A crystal of specified ionisation energy from films with (001) faces

PBEsol calculations in GPAW, one candidate at a time, seek an ionisation energy of 5.814 eV (within 0.100 eV) among 15 films with (001) faces.

The table lists the band gap of each candidate, as obtained in earlier calculations.

```
candidate,crystal structure,film,band gap (eV)
RbHgSe(001),–,"7 Å, Rb at the surface",0.98
SrF2(001),Pnma,3.7 Å,7.01
AgCl(001),rock salt,10.9 Å,0.92
K2MgH2F2(001),I4/mmm,6.6 Å,3.46
MgZnO2(001),–,"12 Å, Zn at the surface",1.20
LaLuO3(001),Pnma,5.8 Å,3.07
MgO(001),rock salt,6.3 Å,3.54
Cd2P3I(001),C2/c,3.7 Å,1.23
BaSe(001),rock salt,16.4 Å,1.73
LiCl(001),rock salt,10.1 Å,5.89
MgF2(001),rutile,7.6 Å,6.01
BaBr2(001),Pnma,9.9 Å,4.56
LaTaO4(001),P2_1/c,7.6 Å,4.01
In2O3(001),C2/c,7.9 Å,1.42
HfO2(001),I4_1/amd,13.1 Å,3.47
```

In earlier results for films with (001) faces, the ionisation energy is mostly higher where the band gap is larger. Candidates are chosen accordingly.

The first candidate is BaBr2(001), with an ionisation energy of 6.520 eV.

Since the value is too high, the search moves to a smaller band gap: MgO(001) (3.54 eV), giving 5.278 eV.

A straight line through the last two points calls for a band gap of about 3.98 eV. LaTaO4(001), whose band gap is 4.01 eV, comes nearest and gives 5.736 eV.

With the result inside the tolerance of the target, this crystal is the one sought. The search took three runs.